We look for the biaxial strain in the (001) plane at which the volume per atom of YNi (Pnma) reaches 19.56 Å³ within 0.02 Å³, and answer this with PBEsol calculations in VASP. Only the settings -1.6, -0.8, 0, +0.8 and +1.6 % are open to calculation.

At 0 %, the first run yields 19.31 Å³. So far the result is too low, and stretching a crystal usually gives it more volume. The search therefore continues with +1.6 % and obtains 19.56 Å³. The value falls within the tolerance, and the search concludes here.